### Searching crystals with the antifluorite structure for a chosen volume per atom

Among 11 crystals with the antifluorite structure, which has a volume per atom of 25.72 Å³? We accept a deviation of 0.60 Å³. The volume per atom comes from PBE+D3(BJ) calculations in GPAW, one candidate at a time. We already have the mean atomic mass for all candidates. The table lists it.

| candidate | mean atomic mass (u) |
|---|---|
| Cd2C | 78.9 |
| Al2Au | 83.6 |
| Na2S | 26.0 |
| Li2O | 10.0 |
| Be2C | 10.0 |
| Mg2C | 20.2 |
| Na2O | 20.7 |
| Zn2C | 47.6 |
| Li2Se | 31.0 |
| Mg2Pb | 85.3 |
| Al2Cu | 39.2 |

For crystals with the antifluorite structure, earlier results show that a higher mean atomic mass mostly goes with a larger volume per atom. This guides the choice. Mg2C is tried first. Its volume per atom is 12.99 Å³. This lies below the target. We move to a higher mean atomic mass and pick Mg2Pb (85.3 u). It gives 25.98 Å³. The target was 25.72 Å³, and this crystal meets it. We stop after two runs.